**Selecting from crystals that contain indium by Fermi velocity**

Which of 14 crystals that contain indium has a Fermi velocity within 0.300 ×10⁵ m/s of 4.561 ×10⁵ m/s? Candidates are calculated one by one with PBE in the unnamed plane-wave code.

Earlier calculations give the mean nearest-neighbour distance for every candidate, as shown in the following table.

| candidate | mean nearest-neighbour distance (Å) |
|---|---|
| In2Au (antifluorite) | 2.896 |
| InBSb2 (R3m) | 2.452 |
| In2TeSe (P4/mmm) | 3.055 |
| Li2InPt (F-43m) | 2.764 |
| ZnIn (WC type) | 2.938 |
| ZnIn2Ag (Heusler) | 3.057 |
| Li3In (Cu3Au type) | 2.996 |
| InSb (Immm) | 3.065 |
| GaInTe2 (P4/mmm) | 3.055 |
| InMo (CsCl type) | 2.870 |
| InSn (NiAs type) | 3.111 |
| GaInP2 (C2/m) | 2.631 |
| AlIn (R-3m) | 3.107 |
| Al3In (Cu3Au type) | 3.011 |

The choice is guided by earlier results for crystals that contain indium: a higher Fermi velocity is mostly found where the mean nearest-neighbour distance is larger.

1. The search starts with Li2InPt, which gives 8.591 ×10⁵ m/s.
2. Since the value is above the target, a crystal with a smaller mean nearest-neighbour distance is chosen next. This is InBSb2 (2.452 Å), which gives 4.591 ×10⁵ m/s.

With this result the target of 4.561 ×10⁵ m/s is met, and the search stops after two runs.